For W3Mo5N8 (P3m1), we look for the biaxial strain in the (0001) plane that brings the density to 11.36 g/cm³, within 0.02 g/cm³. Each setting is calculated with PBE, using Quantum ESPRESSO. Possible runs are restricted to the settings 0, +1, +2 and +3 %.

At 0 % the result is 11.66 g/cm³.

Current value: too high. Because stretching a crystal usually lowers its density, the search moves toward +2 %. Result: 11.35 g/cm³. This is within the tolerance, so the search stops here.